## Searching crystals that contain lead for a given formation energy

Which of these 12 crystals that contain lead has a formation energy of -0.4160 eV/atom, within 0.1000 eV/atom? We'll check them one by one, using SevenNet-l3i5 in SevenNet.

First, the volume per atom of each candidate. These come from earlier calculations.

\begin{tabular}{lr}
\hline
candidate & volume per atom (Å³) \\
\hline
Li4In2SnPb (R-3m) & 20.65 \\
TaReSi2Pb2 (C2/m) & 18.24 \\
BaPbO3 (Imma) & 16.53 \\
CaHf2PbO6 (P4mm) & 14.30 \\
ZrTi2Pb3O9 (Pmm2) & 14.48 \\
MgSnPb4S6 (P2/m) & 25.23 \\
CdPbSeS (P4/mmm) & 25.64 \\
NbPb2SbO6 (Pmm2) & 17.12 \\
LaTaPb2O6 (Amm2) & 18.65 \\
Pb3Te2S (P-3m1) & 32.46 \\
CdPtPb (P-42m) & 24.71 \\
CdPbP2 (P-4m2) & 28.44 \\
\hline
\end{tabular}

We look at earlier results for crystals that contain lead. Those with a larger volume per atom mostly show a higher formation energy. So we choose with that in mind. The first run is CaHf2PbO6, and it gives -2.9302 eV/atom. The value is too low, so we move to a larger volume per atom. We take CdPbP2 (28.44 Å³) and get 0.0930 eV/atom. Linear estimate: a volume per atom of about 26.06 Å³. Closest remaining: CdPbSeS, at 25.64 Å³. Value: -0.4640 eV/atom. That is close enough to -0.4160 eV/atom. We are done after three runs.